EuBi3 (P4/mmm): setting the strain normal to the plane by changing the biaxial strain in the (001) plane

At which biaxial strain in the (001) plane does the strain normal to the plane of EuBi3 (P4/mmm) reach 1.090 %, within 0.200 %? Calculations with PBEsol in the unnamed code answer this. Only the values -1.5, -0.75, +0.75 and +1.5 % can be sampled in the calculations.

We start at +1.5 %. The result is -2.296 %. The value so far is too low. We know that a crystal that is stretched in a plane usually gets thinner across it. The next run therefore used -0.75 %. It gave 1.125 %.

At -0.75 %, the value is 1.125 %. This meets the target of 1.090 %. The search took two runs. Interpolation between the runs gives about -0.727 % for a value of exactly 1.090 %.